Which of the 10 crystals of space group Immm has a mean nearest-neighbour distance of 2.113 Å, give or take 0.020 Å? I checked one candidate at a time with PBE calculations in VASP 6.6.1.

Below is the mean atomic mass of each candidate, which was known beforehand.

\begin{tabular}{lr}
\hline
candidate & mean atomic mass (u) \\
\hline
Y2InN3 & 55.78 \\
Hf2Nb3CN4 & 70.37 \\
Ni4Pd & 68.24 \\
Mg4ZnO5 & 24.26 \\
LuIn2N3 & 74.44 \\
Ge3SnO8 & 38.72 \\
Zr2NbN3 & 52.90 \\
Co2Ni3Si10 & 38.32 \\
CoNi4Si10 & 38.30 \\
MgTiB4 & 19.24 \\
\hline
\end{tabular}

To choose, I relied on what earlier results show for crystals of space group Immm: where the mean atomic mass is higher, the mean nearest-neighbour distance is mostly larger too.

1. I started with CoNi4Si10, which gave 2.328 Å.
2. Since the result was too high, I moved to a crystal with a lower mean atomic mass, MgTiB4 (19.24 u), and got 1.976 Å.
3. A straight line through the last two results puts the target at a mean atomic mass of about 26.66 u. Of the candidates left, Mg4ZnO5 comes nearest (24.26 u), and it gave 2.122 Å.

That matches the target of 2.113 Å, so the search among the crystals ended here after three runs.